I wanted to find the shear strain between [0001] and [11-20] at which the mean nearest-neighbour distance of Y2O3 (P-3m1) reaches 2.259 Å, within 0.001 Å, using r2SCAN+D3(BJ) calculations in the unnamed code. Calculations can be carried out at 0, +1.8, +3.6 and +5.4 % and at no other setting.

I began with a run at 0 %, which gave 2.264 Å.

Because the first result was too high at the extreme setting, only one side of the range is left to search. I took +1.8 % next and obtained 2.259 Å.

The result lies within the tolerance of the target, so no further runs are needed.